This section searches 11 crystals with the cubic perovskite structure for a static permittivity of 12.9 within 0.5, calculating one candidate at a time with r2SCAN in the unnamed plane-wave code. Earlier calculations provide the minimum direct gap for all candidates. These values are collected below.

| candidate | minimum direct gap (eV) |
|---|---|
| CsMgF3 | 7.99 |
| RbZnF3 | 6.22 |
| CsCaF3 | 8.07 |
| BaLiF3 | 7.40 |
| KMgF3 | 8.61 |
| CsCdF3 | 5.36 |
| RbCdF3 | 5.62 |
| BaZrO3 | 3.96 |
| CsZnF3 | 5.32 |
| RbMgF3 | 8.48 |
| BaSnO3 | 2.04 |

For crystals with the cubic perovskite structure, previous calculations indicate that the static permittivity is mostly lower where the minimum direct gap is larger. The candidates are selected on this basis.

The first candidate is KMgF3, whose static permittivity comes out as 6.2.

The value lies below the target. Choosing a smaller minimum direct gap, the next candidate is BaLiF3 at 7.40 eV, giving 12.9.

This is the crystal that was looked for, and the search stops here.